The pressure at which Ba2ZrTiO6 (P4/mmm) reaches a set volume per atom

The target is a volume per atom of 13.17 Å³ for Ba2ZrTiO6 (P4/mmm), with a tolerance of 0.05 Å³. The setting varied is the pressure. Each run uses rigid-ion Morse in LAMMPS. Calculations are available only at 0, 4, 8 and 16 GPa.

At 0 GPa, the first run gives 13.77 Å³.

A result that is too high calls for a change of setting. The change is chosen because pressure lowers the volume per atom. 8 GPa is taken next. It yields 13.20 Å³. The tolerance is met. The search took two runs in total.